Target minimum direct gap of ZnO (P4_2/mnm): scan over biaxial strain in the (001) plane

Calculations with PBEsol in the unnamed code were run for ZnO (P4_2/mnm) to find the biaxial strain in the (001) plane giving a minimum direct gap of 0.699 eV, within 0.007 eV. Calculations were possible only at 0, +1, +2 and +3 %, so the search was restricted to these settings.

The first run, at +1 %, gave 0.658 eV.

Because the value was too low and one run could not tell the direction, the next run was placed at +2 %. It gave 0.615 eV.

From the last two runs, a linear estimate placed the target near 0.0 %. We used the closest available setting, 0 %, and obtained 0.703 eV.

This was within the tolerance, and the search ended there.